### Search over share of Ga replaced by In for a target volume per atom of Sc3Al3Ga5BN12 (P31m)

At which share of Ga replaced by In does the volume per atom of Sc3Al3Ga5BN12 (P31m) reach 12.3 Å³, within 0.1 Å³? This is determined by calculations with r2SCAN in VASP 6.6.1. Runs are possible only at the following settings: 0, 40, 60, 80 and 100 %.

Run 1, at 40 %: 11.9 Å³. Too low, but one run does not show which way to go. At 80 %, 12.6 Å³ is obtained. The linear estimate is about 63 %. Nearest setting: 60 %. Result: 12.3 Å³. This meets the target of 12.3 Å³ within the tolerance. No further runs were made.